### The uniaxial stress of TiAl (P4/mmm) as a function of strain along [100] under uniaxial stress

Using PBEsol in GPAW, we search for the strain along [100] under uniaxial stress that gives TiAl (P4/mmm) a uniaxial stress of −3.6 GPa, within 0.3 GPa. Only the settings -2, -1, +1 and +2 % were available for the calculations.

At +2 %, the first calculation gives 2.9 GPa. The value so far is too high. Since more stretching needs more tensile stress, the next setting should lie on the side that corrects this, so we try −1 %, which gives −1.8 GPa.

The straight line through the last two points meets the target at roughly −2.1 %. At −2 %, the closest available setting, the result is −3.6 GPa. The result is within the tolerance, so the search is complete after three runs in total.